The aim here is to find the biaxial strain in the (001) plane at which Zr3TiO8 (I-42m) has a volume per atom of 11.46 Å³, give or take 0.02 Å³, using calculations with PET-OMat-S in UPET 0.3.1. Any answer has to come from a short list, since runs are available at -1, 0, +1 and +2 % and nowhere in between.

The first run, at 0 %, gives 11.32 Å³. Because stretching a crystal usually gives it more volume, a value that is too low points towards +1 %. Running that setting yields 11.47 Å³. The result is within the tolerance, so the search finishes after two runs.